A search was made for the strain along [111] under uniaxial stress at which the density of GaN (rock salt) equals 7.51 g/cm³ to within 0.01 g/cm³, using PET-MAD-S 1.6+D3(BJ) as implemented in UPET 0.3.1. Only the settings -0.8, 0, +0.8 and +1.6 % can be examined, as the runs are restricted to these values.

Starting at 0 %, the calculation gives 7.48 g/cm³. It is known that stretching a crystal usually lowers its density. As the result so far was too low, the search continued with -0.8 %, yielding 7.52 g/cm³. This is close enough to the target of 7.51 g/cm³, and the search ended after two runs. By interpolation, the value would equal 7.51 g/cm³ precisely at approximately -0.600 %.